# How the biaxial strain in the (001) plane must be set to reach the wanted density in Na2HgO2 (I4/mmm)

Problem: at which biaxial strain in the (001) plane does the density of Na2HgO2 (I4/mmm) reach 5.614 g/cm³, to within 0.010 g/cm³? This is answered by calculations with PBE in VASP 6.6.1. The available settings are 0, +0.8, +1.6 and +2.4 %. Runs cannot be performed anywhere else.

At 0 % the result is 5.697 g/cm³.

At present the value is too high. It is known that stretching a crystal usually lowers its density, so the search moves to +0.8 %. This gives 5.618 g/cm³. The result agrees with the target of 5.614 g/cm³ within the tolerance, so no further runs are needed.